Matching a required minimum direct gap within crystals that contain magnesium

Which of 12 crystals that contain magnesium has a minimum direct gap of 1.548 eV, within 0.100 eV? The minimum direct gap is calculated with PBE in GPAW, one candidate at a time.

The volume per atom of each candidate, known from earlier calculations, is listed below.

| candidate | structure | volume per atom (Å³) |
|---|---|---|
| Mg4SiSnO8 | C2/m | 10.9 |
| Mg3ZnF8 | Pmmm | 11.6 |
| MgSnO3 | R-3 | 11.7 |
| LiMgH3 | R3c | 9.5 |
| MgO | zinc blende | 12.3 |
| Mg3P2 | Ia-3 | 21.9 |
| Mg2GeO4 | P-3m1 | 11.5 |
| MgGeN2 | R-3m | 9.7 |
| LaMg2TaO6 | C2/m | 13.8 |
| MgZn2CdTe4 | Pm | 32.2 |
| Mg2ZnS3 | P-3m1 | 17.4 |
| K2MgZrO4 | F-43m | 22.3 |

For crystals that contain magnesium, earlier results link a larger volume per atom to a smaller minimum direct gap in most cases. The choice follows this rule. MgSnO3 is calculated first and gives 2.866 eV. Too high. Next is a crystal with a larger volume per atom: Mg2ZnS3, at 17.4 Å³. It gives 2.124 eV. The last two results, joined by a straight line, suggest a volume per atom of about 21.8 Å³. The nearest candidate still available is Mg3P2 at 21.9 Å³. It gives 1.608 eV. This is within the tolerance, and the search stops at this crystal after three runs.